**Crystals of space group R3 that contain oxygen and the search for a wanted band gap**

Which of 10 crystals of space group R3 that contain oxygen has a band gap of 4.809 eV, within 0.100 eV? We calculate the band gap with r2SCAN in the unnamed code, one candidate at a time. Earlier calculations give the formation energy of each candidate, as the following table lists.

| candidate | formation energy (eV/atom) |
|---|---|
| Lu3GaO6 | -3.34 |
| Y2AlGaO6 | -3.28 |
| KLiTaNbO6 | -2.80 |
| Na2Sb2S3O3 | -0.88 |
| La2ScAlO6 | -3.45 |
| Sc3InO6 | -3.32 |
| Sc3GaO6 | -3.37 |
| HfTiInCuO6 | -2.55 |
| Sc3AlO6 | -3.66 |
| LaAl2GaO6 | -2.99 |

The choice of the next candidate follows a trend seen in earlier results for crystals of space group R3 that contain oxygen: a higher formation energy mostly comes with a smaller band gap.

A first calculation, for KLiTaNbO6, returns 3.303 eV. Too low a value calls for a lower formation energy. With -3.37 eV/atom, Sc3GaO6 fits, and its calculation yields 4.897 eV. The crystal therefore satisfies the condition, and the search stops here.